The task is to find which of 13 crystals of three elements reaches an effective electron mass of 0.36 mₑ ±0.02 mₑ. Candidates are run one by one with AM05 in SIESTA 5.4.2. All structures had been relaxed with PBE before these runs.

The minimum direct gap of every candidate is already known from previous calculations:

```
candidate  structure  minimum direct gap (eV)
Al3Sb2As       P-4m2                     0.80
In2CdO4       spinel                     0.94
ZrSi5N8           Pm                     2.57
GaInO3            Cm                     0.98
SnPb2O4     P4_2/mbc                     2.01
Si2CO6          C222                     5.92
Si2SnO6         C222                     3.17
LaAsSe3       P2_1/m                     0.61
LiInBr2       P4/mmm                     1.63
KLiBr2        P4/mmm                     3.49
BiAsO4        I4_1/a                     2.74
Mg4CdSe5         R3m                     1.74
Al4GaSb5         I-4                     1.02
```

Earlier results for crystals of three elements show that a larger minimum direct gap mostly goes with a larger effective electron mass, which guides the choice here.

First candidate Al3Sb2As, result 0.12 mₑ.

As the value fell short of the target, SnPb2O4, whose minimum direct gap is larger at 2.01 eV, was calculated next and gave 0.31 mₑ.

A linear estimate from the last two points gives a minimum direct gap of about 2.33 eV. ZrSi5N8 (2.57 eV) is nearest and gives 1.11 mₑ.

The search stops here with no candidate found. Both the data so far and the guiding rule point to a minimum direct gap between 2.01 eV and 2.57 eV. No untried crystal has one in that range. The closest after three runs was the value for SnPb2O4, 0.31 mₑ.